We searched 13 crystals of four elements for one with a longitudinal speed of sound of 5.76 km/s, within 0.10 km/s, calculating the longitudinal speed of sound of each candidate in turn with SevenNet-l3i5+D3(BJ) in SevenNet 0.13.0. Before the search began, we collected the mean nearest-neighbour distance of each candidate from earlier calculations, as shown in the table.

| candidate | structure | mean nearest-neighbour distance (Å) |
|---|---|---|
| AlGa4As4P | Cm | 2.41 |
| LiCd5O3F5 | R3m | 2.15 |
| AlIn4As4P | Cm | 2.55 |
| Ba2TaGaO6 | Fm-3m | 2.18 |
| SrHf2PbO6 | Fm-3m | 2.23 |
| LaY2AlO6 | R3 | 2.04 |
| AlGaIn2O6 | Cm | 1.96 |
| AlGaCu2O4 | P-3m1 | 1.89 |
| YAl2InO6 | Imm2 | 1.95 |
| Li2YBiS4 | C2/m | 2.68 |
| Mg4Al6SO12 | I-43m | 1.84 |
| SiGe2Sn3N8 | Cm | 1.97 |
| LaTaPb2O6 | R-3 | 2.16 |

The choice of the next candidate followed earlier results for crystals of four elements, in which a larger mean nearest-neighbour distance was mostly accompanied by a lower longitudinal speed of sound. The search began with YAl2InO6. Its longitudinal speed of sound was calculated as 7.45 km/s. With the result too high, we chose SrHf2PbO6, whose mean nearest-neighbour distance of 2.23 Å was larger. Its calculation gave 5.76 km/s. That result matched 5.76 km/s within the tolerance, so the search stopped after two runs.